The task is to find, among 15 mercury-doped crystals, one with a substitution energy of 1.19 eV within 0.10 eV. The substitution energy is calculated with PET-OMat-S in UPET 0.3.1, candidate by candidate.

The table lists the distance to the site's neighbours of each candidate as obtained in earlier calculations.

```json
[
  {"candidate": "NaNO3", "crystal structure": "R-3c", "defect": "Hg-doped, cell of 40 atoms", "mean distance to neighbours (Å)": 2.717},
  {"candidate": "AlInAsP", "crystal structure": "Pmm2", "defect": "Hg-doped, cell of 32 atoms", "mean distance to neighbours (Å)": 2.620},
  {"candidate": "AlGa2As2P", "crystal structure": "I-4m2", "defect": "Hg-doped, cell of 30 atoms", "mean distance to neighbours (Å)": 2.617},
  {"candidate": "InBP2", "crystal structure": "R3m", "defect": "Hg-doped, cell of 28 atoms", "mean distance to neighbours (Å)": 2.510},
  {"candidate": "NaZrAl4", "crystal structure": "Pm", "defect": "Hg-doped, cell of 24 atoms", "mean distance to neighbours (Å)": 3.103},
  {"candidate": "NbAl3", "crystal structure": "I4/mmm", "defect": "Hg-doped, cell of 36 atoms", "mean distance to neighbours (Å)": 2.879},
  {"candidate": "GaSb", "crystal structure": "zinc blende", "defect": "Hg-doped, cell of 32 atoms", "mean distance to neighbours (Å)": 2.792},
  {"candidate": "Sr3CdF8", "crystal structure": "Pm-3m", "defect": "Hg-doped, cell of 48 atoms", "mean distance to neighbours (Å)": 2.492},
  {"candidate": "Al3Sb2As", "crystal structure": "P3m1", "defect": "Hg-doped, cell of 24 atoms", "mean distance to neighbours (Å)": 2.750},
  {"candidate": "TaAlCo2", "crystal structure": "Heusler", "defect": "Hg-doped, cell of 32 atoms", "mean distance to neighbours (Å)": 2.674},
  {"candidate": "CsCdF3", "crystal structure": "cubic perovskite", "defect": "Hg-doped, cell of 40 atoms", "mean distance to neighbours (Å)": 2.334},
  {"candidate": "GaCuSeS", "crystal structure": "I2_12_12_1", "defect": "Hg-doped, cell of 32 atoms", "mean distance to neighbours (Å)": 2.596},
  {"candidate": "GaInN2", "crystal structure": "P3m1", "defect": "Hg-doped, cell of 36 atoms", "mean distance to neighbours (Å)": 2.263},
  {"candidate": "GaIn2Sb3", "crystal structure": "P3m1", "defect": "Hg-doped, cell of 24 atoms", "mean distance to neighbours (Å)": 2.814},
  {"candidate": "ZnAg2I4", "crystal structure": "Pmn2_1", "defect": "Hg-doped, cell of 28 atoms", "mean distance to neighbours (Å)": 2.864}
]
```

For mercury-doped crystals, earlier results link a larger distance to the site's neighbours mostly to a lower substitution energy. The next candidate is chosen accordingly.

Hg-doped Sr3CdF8 comes first and gives 2.26 eV.

Since the value is too high, we pick Hg-doped TaAlCo2, whose distance to the site's neighbours is larger at 2.674 Å. The result is 2.29 eV.

With Hg-doped TaAlCo2, the value moved away from the target despite the guide, so distance to the site's neighbours does not account for everything. Further candidates follow. Since the value is too high, we pick Hg-doped NbAl3, whose distance to the site's neighbours is larger at 2.879 Å. The result is 1.24 eV.

This crystal fits the target within tolerance, so the search stops here.